Crystals of space group R3: identification of a crystal with a specified band gap

Which of 12 crystals of space group R3 has a band gap of 1.4 eV within 0.1 eV? To answer this, the band gap was calculated candidate by candidate using PBEsol in VASP. The mean nearest-neighbour distance of each candidate, taken from earlier calculations, is listed below.

| candidate | mean nearest-neighbour distance (Å) |
|---|---|
| BaSrLaRuO6 | 2.128 |
| LaAlBi2O6 | 2.072 |
| TiMn2SnO6 | 1.991 |
| Ir4Si3Ge | 2.480 |
| LuScAl2O6 | 1.926 |
| Co3WSi4 | 2.314 |
| Al4Co3Ni | 2.372 |
| TiPbBi2O6 | 2.093 |
| Zn3Al2S6 | 2.263 |
| Y2GaTlO6 | 2.077 |
| Ag3SCl | 2.513 |
| Lu3GaO6 | 2.067 |

Earlier results for crystals of space group R3 show that those with a larger mean nearest-neighbour distance mostly have a smaller band gap. This trend guided the choice of candidates.

The first candidate is LuScAl2O6, with a band gap of 4.8 eV.

The value lies above the target. Al4Co3Ni, whose mean nearest-neighbour distance is larger at 2.372 Å, was calculated next and gives 0.0 eV.

From a straight line through the previous two results, the target corresponds to a mean nearest-neighbour distance of about 2.242 Å. Zn3Al2S6, at 2.263 Å, is nearest among those left. Its result is 2.6 eV.

A straight line through the last two points reaches the target at a mean nearest-neighbour distance of about 2.313 Å. Among the candidates not yet calculated, Co3WSi4 (2.314 Å) is closest and yields 0.0 eV.

The search was stopped after four runs. According to the results so far and the rule used to select candidates, the sought crystal should have a mean nearest-neighbour distance in the range 2.263 Å to 2.314 Å. No untried candidate lies in this range, and the closest value obtained was 2.6 eV, for Zn3Al2S6.